For AlNi2As (Pmn2_1), I searched for the biaxial strain in the (001) plane that gives a mean nearest-neighbour distance of 2.3436 Å, within 0.0010 Å. The runs used PET-OMAD-S in UPET. The settings available to me are -0.8, 0, +0.8 and +1.6 %, and nothing in between.

I started at 0 %. That gives 2.3515 Å.

The current value is too high. The relevant fact here is that stretching a crystal usually moves its atoms apart. Following it, the next setting is -0.8 %. That run gives 2.3439 Å.

That result meets the target within the tolerance. No further runs are needed.